This search uses optB88-vdW in VASP 6.6.1 to find the biaxial strain in the (0001) plane at which HfTiS4 (P-3m1) reaches a minimum direct gap of 0.379 eV within 0.008 eV. Only a fixed set of settings is available for the runs, namely -1, 0, +1 and +2 %.

To start, we try 0 %, which gives 0.447 eV. We are above the target. To learn which way to go, we need a second run, and at +1 % it gives 0.381 eV. That is close enough to the target of 0.379 eV, and no further runs were needed. In total the search took two runs.